This brief seeks the biaxial strain in the (0001) plane that brings the elastic constant C33 of AlBAsN (R3m) to 377 GPa within 1 GPa, using PBEsol in Quantum ESPRESSO. Only the following settings can be calculated: -3, -2, -1 and 0 %.

A first run at 0 % yields 349 GPa. Because the opening run sat at an extreme of the range and fell short, the search can move in one direction only. −2 % is next and yields 367 GPa. By a linear estimate the target lies at about −3.1 %. The nearest setting is −3 %, and it returns 377 GPa. The run at −3 % gives 377 GPa, which meets the target of 377 GPa.